Adjusting the thickness of a film with (001) faces to set the band gap of Na2SO4 (Fddd)

The question was at which thickness of a film with (001) faces the band gap of Na2SO4 (Fddd) would reach 6.49 eV, within 0.01 eV. Calculations with HSE06@PBE in GPAW were used to answer it. The crystal structures had been relaxed beforehand with PBE. No settings other than 6.2, 9.4, 12.5 and 15.6 Å could be used for the runs.

The value obtained in the first run, at 12.5 Å, was 6.46 eV.
The value was too low. Since one run alone did not indicate the direction, a second one followed at 15.6 Å, giving 6.49 eV.
It fell within the tolerance, so the search stopped at this point.